## Searching among crystals that contain gallium for a given minimum direct gap

Among 11 crystals that contain gallium, the search is for a crystal with a minimum direct gap of 6.03 eV, within 0.10 eV, and the candidates are taken one by one and calculated with PBE using VASP. Previous calculations supply the formation energy of all candidates considered here, which are listed in the following table.

```
candidate     structure  formation energy (eV/atom)
Ga3AlAs4          P-4m2                      -0.379
AlGaSbP      I2_12_12_1                      -0.269
Al4GaSb2As3         R3m                      -0.313
MgGa2O4            Imma                      -2.142
Sc2Al2GaN5         C2/m                      -1.179
Al2GaF9           P-3m1                      -3.210
Sc5GaN6           P-6m2                      -1.515
SrYGaO4            I4mm                      -2.674
Al4GaAs5           Imm2                      -0.459
AlGaCu2O4         P-3m1                      -1.689
Ga2In2SeS3           Pm                      -0.510
```

For crystals that contain gallium, earlier results indicate that a higher formation energy mostly comes with a smaller minimum direct gap. This relation is used to direct the search.

1. Starting with SrYGaO4, the calculation gives a minimum direct gap of 4.06 eV.
2. The result lies below the target, so the next candidate should have a lower formation energy. This is Al2GaF9, whose formation energy is -3.210 eV/atom, and it yields 6.07 eV.

It follows that this is the crystal being looked for, found after two runs.